The maximum zone-centre phonon frequency without LO shift of crystals of space group Cm that contain sulfur: picking a crystal that meets a target

Let us find, among 12 crystals of space group Cm that contain sulfur, one whose maximum zone-centre phonon frequency without LO shift is 410.4 cm⁻¹ within 7.0 cm⁻¹. We calculate the candidates one by one with PET-MAD-S 1.6+D3(BJ) in UPET 0.3.1.

The table below lists the bulk modulus of each candidate, known from earlier calculations.

```
candidate      bulk modulus (GPa)
ZrHf3Se7S                   32.34
TiSn3Se2S6                  47.12
CaCu2SiSeS3                 64.56
Zn3TeSeS                    61.71
Mo3Se2S4                    45.61
Cd6TeSe2S3                  53.45
TiMo3Se2S6                  42.34
In4Te2SeS                   27.88
Hf4PtSe2S8                  33.63
AlGa2Tl3Se3S3               31.65
Sb6Te4Se4S                  30.12
W3Se2S4                     58.86
```

Among crystals of space group Cm that contain sulfur, a higher bulk modulus has mostly gone with a higher maximum zone-centre phonon frequency without LO shift in earlier results, which tells us where to look.

1. Starting with Hf4PtSe2S8, we get 330.0 cm⁻¹.
2. Being below the target, the result points to a higher bulk modulus. For Mo3Se2S4 (bulk modulus 45.61 GPa), the calculation gave 423.5 cm⁻¹.
3. Drawing a straight line through the last two points, we expect the target near a bulk modulus of 43.93 GPa. The closest candidate left is TiMo3Se2S6, at 42.34 GPa. Its result is 411.1 cm⁻¹.

This crystal fits the target, and the search is done.